Screening crystals that contain lanthanum for a target mean nearest-neighbour distance

Here the question is which of 11 crystals that contain lanthanum reaches a mean nearest-neighbour distance of 2.818 Å, give or take 0.030 Å. The mean nearest-neighbour distance is computed for one candidate at a time, with PBEsol in VASP.

For all candidates, the mean atomic mass is known in advance:

```
candidate   structure  mean atomic mass (u)
La2ZnSnO6       Fm-3m                    56
LaIn2SiGe        I4mm                    94
La2BeAs2Te      P-6m2                    94
LaYO3            C2/m                    55
LaSc4InN6        C2/m                    43
La3Al2RuO9     P4/mmm                    48
LaAs         P6_3/mmc                   107
LaYBr6            P-6                    88
LaNi2Si3       P6/mmm                    57
NaLaAg10       P6/mmm                   103
LaGdAg4Sn4       P4mm                   120
```

We can use a trend from earlier results for crystals that contain lanthanum: those with a higher mean atomic mass mostly show a larger mean nearest-neighbour distance.

Starting with LaSc4InN6, we obtain 2.197 Å. Because the last result is too low, the next choice is LaIn2SiGe, a crystal with a higher mean atomic mass (94 u). It gives 2.742 Å. A linear estimate from the last two results places the target near a mean atomic mass of 101 u. The nearest remaining candidate is NaLaAg10 (103 u), which yields 2.839 Å. This crystal therefore meets the target of 2.818 Å, and the search is complete.